Screening crystals of space group P4/mmm for a target longitudinal speed of sound

I want to find which of the 12 crystals of space group P4/mmm reaches a longitudinal speed of sound of 7.702 km/s, within 0.200 km/s. To answer this I calculate one candidate at a time with PET-MAD-S 1.6 in UPET 0.3.1.

From earlier calculations I already have the mean nearest-neighbour distance of every candidate. They are listed here.

```
candidate	mean nearest-neighbour distance (Å)
Ti3Zn2W	2.7216
HfNbCN	2.2468
SnPbTeS	3.0875
SnPbF4	2.5306
K2TaVO6	2.0796
NaAgBr2	2.9223
GeSnTeS	2.9430
ZrTiN2	2.2220
Rb2ClF	3.1228
ZrSiN2	2.2334
ZrHfSi2	2.6740
LuIn2Ge	2.9924
```

Earlier results for crystals of space group P4/mmm show that those with a larger mean nearest-neighbour distance mostly have a lower longitudinal speed of sound. This relation guides the choice among the candidates.

First run: SnPbF4, giving 4.012 km/s. That is too low, so the next candidate should have a smaller mean nearest-neighbour distance. I chose K2TaVO6, whose mean nearest-neighbour distance is 2.0796 Å. It gives 7.961 km/s. A linear estimate from the last two results points to a mean nearest-neighbour distance near 2.1092 Å. The closest remaining crystal is ZrTiN2, at 2.2220 Å, which gives 8.265 km/s. This is against the rule of thumb: ZrTiN2 lies further from the target than before. Other factors besides mean nearest-neighbour distance play a part, so I keep searching. Since the result is above the target, I picked a crystal with a larger mean nearest-neighbour distance: HfNbCN, at 2.2468 Å. It gives 6.449 km/s. Since the result is below the target, I picked a crystal with a smaller mean nearest-neighbour distance: ZrSiN2, at 2.2334 Å. It gives 7.809 km/s. The result meets the target value 7.702 km/s, so this is the crystal I was looking for.